Searching among crystals of space group P4/mmm for a target volume per atom

We want a crystal with a volume per atom of 14.834 Å³, within 1.000 Å³, from a list of 10 crystals of space group P4/mmm. Method: PET-OMAD-S, program: UPET, one candidate per run.

The mean atomic mass of each candidate is already known:

```
candidate,mean atomic mass (u)
TiNbPb2O6,65
MgSnSeS,64
Ca2Ni2O5,31
BaYCu2O5,48
Ba2TeS,109
Ca2ScNbO6,31
Hf3TaC4,96
CuSiSb2,84
Cs2InAgI6,125
ScPbS2,79
```

Earlier work on crystals of space group P4/mmm suggests a rule of thumb: where the mean atomic mass is higher, the volume per atom is mostly larger too. We follow it here.

Starting with Ba2TeS: 37.251 Å³. Since the value exceeds the target, the next candidate is BaYCu2O5, whose mean atomic mass is lower at 48 u. Its result is 12.127 Å³. Drawing a straight line through the two latest points suggests a mean atomic mass near 55 u. So next is MgSnSeS (64 u): 22.339 Å³. After three runs, the search ends without a suitable crystal. By the guiding rule and what we've computed, its mean atomic mass should lie between 48 u and 64 u. No untried candidate does. The best we got was 12.127 Å³, for BaYCu2O5.